A formation energy of -2.33 eV/atom, within 0.10 eV/atom, is looked for among 12 crystals that contain hafnium. Candidates are calculated singly with PBE in CP2K 2026.2. From earlier calculations, the following values of mean nearest-neighbour distance are available for the candidates:

| candidate | structure | mean nearest-neighbour distance (Å) |
|---|---|---|
| HfPt2Si | P2_1/m | 2.47 |
| LaHfTaO6 | P312 | 2.05 |
| HfTiO4 | P-42_1m | 1.98 |
| Hf2Si3Ge4C | R3m | 2.34 |
| HfCo2PdSi4 | Pm | 2.38 |
| HfTiWMoSi4 | Pm | 2.62 |
| BaCaHf2O6 | Fm-3m | 2.24 |
| ZrHfGeSnO6 | R3m | 2.06 |
| Hf2AlRu3 | P-3m1 | 2.68 |
| Hf5GeN8 | Pm | 2.00 |
| ZrHfS2O2 | Cmmm | 2.25 |
| HfZn2SiO6 | R3 | 1.89 |

Among crystals that contain hafnium, a larger mean nearest-neighbour distance has mostly been found together with a higher formation energy in earlier results. The choice of the next candidate was guided by this.

For BaCaHf2O6, the first candidate, a formation energy of -3.37 eV/atom is calculated. Since the value is too low, a larger mean nearest-neighbour distance is looked for. HfPt2Si (2.47 Å) is chosen and gives -0.87 eV/atom. Fitting a straight line to the last two results gives a mean nearest-neighbour distance of about 2.34 Å. So Hf2Si3Ge4C is next, at 2.34 Å. Its result is 0.24 eV/atom. With Hf2Si3Ge4C, the result moved away from the target instead of toward it. The mean nearest-neighbour distance is evidently not all that counts, and further candidates are tried. Since the value is too high, a smaller mean nearest-neighbour distance is looked for. ZrHfS2O2 (2.25 Å) is chosen and gives -2.39 eV/atom. This crystal matches the target of -2.33 eV/atom within the tolerance and is taken as the result of the search.